### Solution: choosing the pressure that gives In2CdGeO6 (P-6m2) its wanted lattice parameter c

Problem: at which pressure does the lattice parameter c of In2CdGeO6 (P-6m2) reach 12.27 Å, within 0.05 Å? Calculations with PET-OMat-S in UPET answer this. At settings other than 0, 4, 8 and 16 GPa, no runs are possible.

Starting at 0 GPa, the result is 12.71 Å. So far the result is too high, and pressure usually shortens the lattice parameters. This points to 8 GPa as the next setting. It gives 12.13 Å. The target lies between the results at 0 GPa and 8 GPa, so 4 GPa, between the two, comes next and gives 12.36 Å. As the target of 12.27 Å sits between the results of the neighbouring settings 4 GPa and 8 GPa and neither is within the tolerance, no setting fits. 4 GPa is the closer of the two, at 12.36 Å. Drawing a straight line between the two results, the target would be met at about 5.6 GPa.